Of 14 crystals of space group Cmmm, one was sought with a volume per atom of 16.36 Å³, within 0.40 Å³. The volume per atom was calculated candidate by candidate, using PBE in VASP.

Before the runs, the mean atomic mass of all candidates was available, as follows.

| candidate | mean atomic mass (u) |
|---|---|
| Ga2SiS | 49.9 |
| Li2AlO | 14.2 |
| SbP5 | 46.1 |
| ZnBe4Se | 30.1 |
| WSi2C3 | 46.0 |
| H | 1.0 |
| SiSe4 | 68.8 |
| Zn | 65.4 |
| SrSi4 | 40.0 |
| Be2H3O | 6.2 |
| Ga2PN | 46.1 |
| CdCoCl4 | 52.2 |
| Al3B2Sb | 37.4 |
| Mg3Se4 | 55.5 |

Earlier results for crystals of space group Cmmm showed that those with a higher mean atomic mass mostly had a larger volume per atom. This guided the choice of candidates.

Started with Mg3Se4, which gave 22.13 Å³. The last result was above the target. Next was ZnBe4Se, chosen for its lower mean atomic mass of 30.1 u, and it gave 15.17 Å³. Fitting a straight line to the last two results pointed to a mean atomic mass of about 34.4 u. Next was Al3B2Sb, with 37.4 u, the nearest available. Result: 17.89 Å³. Stopped the search after three runs. The results and the search rule placed the mean atomic mass of the wanted crystal between 30.1 u and 37.4 u. No remaining candidate had a mean atomic mass in that range. The closest was ZnBe4Se, with 15.17 Å³.